The goal is a crystal with an elastic constant C33 of 79.46 GPa, within 10.00 GPa. The candidates are 15 crystals of space group R3m. We compute them one after another with PET-OMat-S in UPET 0.3.1. The table gives the mean nearest-neighbour distance of the candidates, taken from earlier calculations.

<table>
<tr><th>candidate</th><th>mean nearest-neighbour distance (Å)</th></tr>
<tr><td>Al2In3SbAs4</td><td>2.600</td></tr>
<tr><td>HfNbSiC</td><td>2.360</td></tr>
<tr><td>Co2Cu2Pt</td><td>2.552</td></tr>
<tr><td>ZrTiWC2</td><td>2.170</td></tr>
<tr><td>V2Ni9W</td><td>2.501</td></tr>
<tr><td>BaZn2Ni</td><td>2.677</td></tr>
<tr><td>Al7Sb2As2P3</td><td>2.461</td></tr>
<tr><td>Ga2In2As3N</td><td>2.387</td></tr>
<tr><td>KCrSeS</td><td>2.662</td></tr>
<tr><td>In2CS</td><td>2.300</td></tr>
<tr><td>AlGa6Sb3As4</td><td>2.543</td></tr>
<tr><td>TiCoNiSi3</td><td>2.344</td></tr>
<tr><td>Ta3V8W</td><td>2.647</td></tr>
<tr><td>ZrTiNb2N4</td><td>2.199</td></tr>
<tr><td>Ge4PbC5</td><td>2.008</td></tr>
</table>

Previous results on crystals of space group R3m indicate that the elastic constant C33 is mostly lower where the mean nearest-neighbour distance is larger. The search relies on this trend.

1. Our first candidate, TiCoNiSi3, yields 245.87 GPa.
2. This exceeds the target. The next candidate has a larger mean nearest-neighbour distance. We choose Ta3V8W, with 2.647 Å, which yields 276.44 GPa.
3. Ta3V8W does not follow the trend. Its result moves away from the target, so the mean nearest-neighbour distance is not the sole guide. The search goes on. Since the value is above the target, we try BaZn2Ni, with a larger mean nearest-neighbour distance of 2.677 Å. This gives 63.79 GPa.
4. Since the value is below the target, we try KCrSeS, with a smaller mean nearest-neighbour distance of 2.662 Å. This gives 83.75 GPa.

It matches 79.46 GPa within the tolerance. The search ends after four runs.